### Finding the share of O replaced by Se at which MgZnO2 (P-6m2) has the volume per atom we want

The goal is a volume per atom of 21.36 Å³ for MgZnO2 (P-6m2), within 0.60 Å³. We look for the share of O replaced by Se that gives it. The runs use r2SCAN in VASP. There are runs at 0, 16.7, 66.7, 83.3 and 100 %. Those are the only settings we can use.

The first run is at 0 %. It gives 11.15 Å³.

At the extreme setting used first, the computed value is too low. The remaining settings lie on a single side, and 66.7 % is taken next. It gives 19.54 Å³.

The last two runs define a straight line. That line reaches the target around 81 %. So we go to 83.3 %, which gives 21.56 Å³.

That result falls inside the tolerance. The search ends here, with three runs in total.